Sought is the share of Si replaced by Ge at which Al8Si3C3 (Cm) has a lattice parameter a of 18.989 Å (within 0.010 Å). Calculations with PBE in VASP are used for this. No settings other than 0, 33.3, 66.7 and 100 % are accessible for the runs.

The search is started at 0 %, where 18.901 Å results. Too low a value was returned by the first run, made at an extreme setting. This left settings on a single side, of which 66.7 % was taken next. It gave 19.053 Å. The linear estimate from the last two runs is about 39 %. At 33.3 %, the closest setting available, 18.994 Å is obtained. This result is accepted, as it falls within the tolerance of the target. The search required three runs.